Take 10 crystals that contain selenium. We're looking for a formation energy of −0.5634 eV/atom, to within 0.0500 eV/atom. We compute one candidate at a time, with r2SCAN in VASP.

First, the mean atomic mass. We already have it for all of them:

| candidate | structure | mean atomic mass (u) |
|---|---|---|
| ZnCd4Se5 | I-4m2 | 90.99 |
| Mg4CdSe2S3 | R3m | 46.38 |
| In2Ag2TeSe3 | C2 | 101.24 |
| SnBiSbSe4 | R3m | 109.33 |
| Sr2CuSeO6 | I4/m | 41.38 |
| ZnCd5SeS5 | Cm | 72.23 |
| Ca3Te2Se | P-6m2 | 75.73 |
| NaCu4SeS3 | P3m1 | 50.26 |
| Cd4TeSe2S | Pmm2 | 95.91 |
| Zn5Se2S3 | R3m | 58.10 |

Here is a useful trend. Among crystals that contain selenium, when the mean atomic mass is higher, the formation energy is mostly higher too. Earlier results show this. We follow it.

For ZnCd5SeS5, the formation energy is −0.8045 eV/atom. That's our starting point. Below target. Next is ZnCd4Se5, whose mean atomic mass is higher, at 90.99 u. We get −0.7605 eV/atom. The value is too low, so we move to a higher mean atomic mass. We take In2Ag2TeSe3 (101.24 u) and get −0.4880 eV/atom. Draw a straight line through the last two results. Target at a mean atomic mass of about 98.40 u. So we take Cd4TeSe2S, whose mean atomic mass is 95.91 u. That gives −0.7021 eV/atom. That was four runs in total. Put the results next to the search rule and we get a window for the mean atomic mass, from 95.91 u to 101.24 u. None of the untried crystals fits in that window. The nearest value we saw was for In2Ag2TeSe3: −0.4880 eV/atom.